Here the goal is a density of 15.44 g/cm³, to within 0.30 g/cm³, among 10 crystals that contain tantalum. I did the calculations one by one with PBE in VASP. The mean atomic mass is already known for every candidate, as listed below.

| candidate | mean atomic mass (u) |
|---|---|
| TaPtCl (P4/nmm) | 137 |
| Ta5Si (F-43m) | 155 |
| TaAl3N4 (P4/mmm) | 40 |
| TaGaMo3 (P6_3/mmc) | 108 |
| TaC3 (Cmmm) | 54 |
| Ta9Al (P1) | 166 |
| Ta2W (P-3m1) | 182 |
| TiTa3Ge8 (C222) | 98 |
| TaN (NiAs type) | 97 |
| TaO5 (P6/mmm) | 43 |

I chose the next candidate using a trend from earlier results: for crystals that contain tantalum, a higher mean atomic mass mostly means a higher density.

1. The first candidate is TaC3, and its density comes out as 9.77 g/cm³.
2. The value is too low, so Ta5Si is tried next for its higher mean atomic mass of 155 u. It gives 13.78 g/cm³.
3. To bring the value up, Ta2W is chosen for its higher mean atomic mass (182 u). Result: 16.82 g/cm³.
4. A straight line through the last two results puts the target at a mean atomic mass of about 170 u. Of the candidates left, Ta9Al comes nearest with 166 u, and it gives 15.26 g/cm³.

So this is the crystal I was looking for.